### Strain along [0001] under uniaxial stress as a means to set the density of Li2NbAsO6 (R3)

PET-OMat-S+D3(BJ) calculations with UPET 0.3.1 locate the strain along [0001] under uniaxial stress giving Li2NbAsO6 (R3) a density of 4.526 g/cm³ (tolerance 0.009 g/cm³). The accessible settings are restricted to -1.5, 0, +1.5 and +3 %.

A first calculation at 0 % yields 4.471 g/cm³. The current value is too low, and stretching a crystal usually lowers its density. The search therefore moves to -1.5 %, with 4.530 g/cm³. This meets the target of 4.526 g/cm³ within tolerance, ending the search after two runs. Between the runs, interpolation gives about -1.40 % for exactly 4.526 g/cm³.